Searching crystals that contain magnesium for a chosen formation energy

We look for a formation energy of -0.617 eV/atom, within 0.080 eV/atom, among 13 crystals that contain magnesium. Each candidate is calculated separately. The method is PBEsol, the program Quantum ESPRESSO.

The known values of the mean atomic mass are these:

| candidate | structure | mean atomic mass (u) |
|---|---|---|
| Mg2Zn2CdSe5 | R3m | 68.7 |
| MgZnW2O6 | R3 | 55.3 |
| Mg2Al3GaO8 | R-3m | 23.4 |
| Mg3Zr2O7 | I4/mmm | 30.6 |
| MgZr3 | Cu3Au type | 74.5 |
| MgO | R-3m | 20.2 |
| MgScAu2 | Heusler | 115.8 |
| Mg4CdSe3S2 | I-4m2 | 51.1 |
| MgZn3Se4 | Pm-3m | 67.0 |
| Mg2Pt | P6_222 | 81.2 |
| MgZn2O3 | P-3m1 | 33.8 |
| MgS | wurtzite | 28.2 |
| MgZn2Se3 | Imm2 | 65.3 |

The mean atomic mass helps us here. In earlier results for crystals that contain magnesium, crystals with a higher mean atomic mass mostly also had a higher formation energy.

Our first choice is MgO. The calculated formation energy is -2.727 eV/atom. Too low. We need a higher mean atomic mass, so we take Mg2Pt (81.2 u). It gives -0.649 eV/atom. It is within the tolerance, so the search ends with this crystal.